# Finding the strain along [111] under uniaxial stress that gives Zr3Sn (Fm-3m) the Fermi velocity we want

Our goal here is a Fermi velocity of 2.034 ×10⁵ m/s for Zr3Sn (Fm-3m), within 0.004 ×10⁵ m/s. We vary the strain along [111] under uniaxial stress and calculate each setting with PBE in CP2K 2026.2. Here the calculations cover 0, +1.5, +3 and +4.5 % and no other settings.

Running first at 0 %, we get 2.181 ×10⁵ m/s. Starting at an end of the range, we get a value that is too high. That leaves one direction to search in. +1.5 % comes next and gives 2.089 ×10⁵ m/s. We take a linear estimate through the last two runs: about +2.4 %. The nearest available setting, +3 %, gives 2.046 ×10⁵ m/s. That step goes the right way but not far enough, so we push on to +4.5 %, which gives 2.036 ×10⁵ m/s. That falls inside the tolerance around the target, and we are done after four runs.